Problem: find one of 13 crystals that contain tantalum with a formation energy of -1.23 eV/atom, allowing 0.04 eV/atom. Calculations use TM in VASP, one candidate at a time.

The volume per atom of each candidate is known from earlier calculations and is listed below.

| candidate | volume per atom (Å³) |
|---|---|
| TiTa3C4 (Pm-3m) | 10.808 |
| Ti7TaC4 (R3m) | 13.267 |
| TaNbCo4 (F-43m) | 12.319 |
| Ta3MoC4 (Pm-3m) | 10.851 |
| Ta3C2 (R-3m) | 12.625 |
| TaIr3 (Cu3Au type) | 14.705 |
| TaCo2 (cubic Laves) | 12.328 |
| ZrTa3C4 (Pm-3m) | 11.409 |
| TaPt (Pmma) | 16.027 |
| TaMoN2 (Pmma) | 10.335 |
| TaNbN2 (Pmm2) | 10.802 |
| TaNb2N3 (R32) | 10.805 |
| TaPt3 (Cu3Au type) | 15.477 |

The choice is guided by a trend seen in earlier results for crystals that contain tantalum: a larger volume per atom mostly comes with a higher formation energy. The first candidate is TaNb2N3. Its formation energy comes out as -1.28 eV/atom. The result is below target, so a larger volume per atom is called for. Ta3MoC4 has 10.851 Å³ and comes out at -0.51 eV/atom. The result exceeds the target. We therefore choose TiTa3C4, whose volume per atom is smaller (10.808 Å³), and obtain -0.81 eV/atom. The search for a crystal with -1.23 eV/atom ends without a match. The rule and the results so far place the required volume per atom between 10.805 Å³ and 10.808 Å³. No untried candidate has volume per atom in this range. The closest of the computed values was that of TaNb2N3, namely -1.28 eV/atom.